Al4Sb3P (Pmm2): the biaxial strain in the (001) plane required for a prescribed volume per atom

Calculations at the PBE+D3 level in CP2K 2026.2 were used to locate the biaxial strain in the (001) plane at which Al4Sb3P (Pmm2) attains a volume per atom of 27.548 Å³, to within 0.050 Å³. Runs can be carried out only at -1, 0, +1 and +2 %, with no intermediate settings.

We began at +2 %, which yields 27.692 Å³.

So far the value is too high. It is known that stretching a crystal usually gives it more volume, and the search therefore continues with +1 %, for which we obtain 27.430 Å³.

Between the neighbouring settings +1 % and +2 %, the result passes through the target of 27.548 Å³, yet neither of them lies within the tolerance. The setting +1 % comes closest, giving 27.430 Å³, and a straight line between the two results reaches the target at about +1.5 %.